Among 10 crystals of space group R3m, we seek one whose band gap equals 6.29 eV within 0.20 eV. The band gap is computed with HSE06@PBE in GPAW, for a single candidate per run. The crystal structures had been relaxed with PBEsol before these calculations.

The table below lists the mean atomic mass of each candidate, which is already known.

```
candidate	mean atomic mass (u)
AlInSbP	73.6
CsS3Cl	52.9
LiInH2F2	27.0
LiCNO	12.2
Na2Cd3SeS3	62.0
KBrO3	33.4
AlInTeC	70.4
Al2O3	20.4
K3Li3AsP	30.5
MgCdTe2	98.0
```

Earlier results for crystals of space group R3m show that those with a higher mean atomic mass mostly have a smaller band gap. This guides the choice of the next candidate.

We start with KBrO3 and obtain a band gap of 4.86 eV. Since we are below the target, we move to a lower mean atomic mass. LiCNO, at 12.2 u, gives 6.22 eV. This value matches the target of 6.29 eV, so the crystal is the one sought, and we stop here.